For ZrHf4N5 (R-3m), we look for the pressure that gives a volume per atom of 11.36 Å³ within 0.02 Å³, using PET-OMat-S calculations in UPET 0.3.1. Runs are possible only at 0, 3, 6 and 9 GPa, and the search therefore stays within this set.

At 0 GPa, the first calculation yields 11.75 Å³. The current value is too high. Since pressure lowers the volume per atom, the search moves to 3 GPa, which gives 11.62 Å³. The last two runs define a line that meets the target at roughly 9.0 GPa. We take the nearest setting, 9 GPa, and get 11.36 Å³. The value falls within the tolerance. We stop the search.